# Finding the strain along the line at right angles to a shortest lattice vector under uniaxial stress that gives WMoS4 (single layer) the wanted electron affinity

For WMoS4 (single layer), we search for the strain along the line at right angles to a shortest lattice vector under uniaxial stress that gives an electron affinity of 4.21 eV within 0.01 eV, calculating each setting with MS2 in GPAW. The crystal structures had been relaxed with r2SCAN before these calculations. Keep in mind that calculations are available only at -2, -1, 0, +1 and +2 %, so the answer has to be one of these settings.

We start at +2 % and obtain 4.45 eV. Result of the first run, at an extreme setting: too high. Settings on one side are therefore excluded, and +1 % is run next. It gives 4.38 eV. Drawing a straight line through the last two results, we expect the target at about -1.4 %. The nearest setting we can use is -1 %, and it gives 4.26 eV. Fitting a straight line to the last two results suggests -1.8 %. Rounding to the nearest available setting, we run -2 % and get 4.20 eV. That is within the tolerance, which ends the search after four runs.

The table below lists all runs described above, in the order in which they were made.

| strain (%) | electron affinity (eV) |
|---|---|
| 2 | 4.45 |
| 1 | 4.38 |
| -1 | 4.26 |
| -2 | 4.20 |